### Search among crystals of four elements for a specified shear modulus

Using UPET with PET-MAD-S 1.6, the shear modulus is calculated for candidates from 17 crystals of four elements, one at a time, until one reaches 23.1 GPa within 5.0 GPa. The volume per atom of each candidate is known from earlier calculations and is listed below.

| candidate | volume per atom (Å³) |
|---|---|
| GaB2SbAs2 (P3m1) | 18.072 |
| ZrHfIn3Au3 (Fmm2) | 19.802 |
| NaCu2SbS4 (I-42m) | 21.646 |
| Zn6Te4SeS (C2) | 25.888 |
| ZrHf2PC (R3m) | 17.330 |
| Al2CuSiN4 (P-6m2) | 9.895 |
| AlAgB4C4 (P2/m) | 9.600 |
| AlCuPt2F12 (P-1) | 12.069 |
| ZnCd3Te2Se2 (Cmm2) | 30.243 |
| ZrHf2WC4 (C2/m) | 11.954 |
| Zr2Hf2CN2 (P2) | 13.876 |
| Ba2Ag2CS (P-6m2) | 24.144 |
| BaHfBiAs (R3m) | 30.035 |
| Cs2LiInI6 (P4/mmm) | 42.680 |
| Ba2HI2F (P-4m2) | 29.050 |
| MgCd2HgS4 (Amm2) | 24.864 |
| Na3LiGa4S8 (P-4) | 22.350 |

For crystals of four elements, previous results indicate that the shear modulus is mostly lower where the volume per atom is larger, and the search makes use of this. A first calculation, for ZnCd3Te2Se2, returns 16.9 GPa. This is too low, so a crystal with a smaller volume per atom comes next: Ba2HI2F, whose volume per atom is 29.050 Å³. It gives 15.7 GPa. The rule of thumb fails for Ba2HI2F, whose result lies further from the target, so the volume per atom cannot be all that matters. The search continues from here. Since the result is below the target, Zn6Te4SeS is chosen next for its smaller volume per atom of 25.888 Å³. Its result is 25.5 GPa. The result is within tolerance of the target, which identifies this as the crystal sought.